Which of 13 crystals of three elements has a shear modulus of 40.07 GPa, within 2.00 GPa? We calculate the shear modulus one candidate at a time with optB88-vdW in CP2K.

The candidates and their mean nearest-neighbour distance, as found in earlier calculations, are these:

```
candidate         structure  mean nearest-neighbour distance (Å)
Ca3Tl2Cd              P-3m1                               3.3317
LuPd2Sn             Heusler                               2.9233
Sn3Se5S                P3m1                               2.7560
SiSeS                  P3m1                               2.4053
La2I3Cl3               Amm2                               3.0570
BaSnO3     cubic perovskite                               2.2769
TiPdGe         half-Heusler                               2.5893
GaInSe2               P-6m2                               2.5921
Rb4IBr3               Pm-3m                               3.5108
Al2PN                  P3m1                               2.0358
InCuTe2               I-42d                               2.6916
ZrSiTe               P4/nmm                               2.8079
As2Te2Se               R-3m                               2.8650
```

The choice is guided by earlier results for crystals of three elements, where a larger mean nearest-neighbour distance mostly went along with a lower shear modulus. We start with LuPd2Sn. Its shear modulus comes out as 31.89 GPa. That's too low, so next is a crystal with a smaller mean nearest-neighbour distance: ZrSiTe, at 2.8079 Å. It gives 38.76 GPa. This is the crystal we were looking for, so the search ends here.